Goal: a transverse strain of 0.17 % for Zr2HfTiO8 (I-42m), within 0.03 %, set by strain along [001] under uniaxial stress. All runs are PBE calculations in VASP. The available settings are limited to -1.5, -0.75, +0.75 and +1.5 %. No other values can be run.

At -0.75 %, the result is 0.12 %.

A crystal that is stretched in one direction usually shrinks across it. As the value is too low, -1.5 % is the next setting to try. It gives 0.26 %.

Look at -1.5 % and -0.75 %. No other setting lies between them. The target of 0.17 % falls between their results. But both results miss the tolerance. So the search ends with -0.75 % as the closest, at 0.12 %. Drawing a straight line between the two results gives about -1.02 %.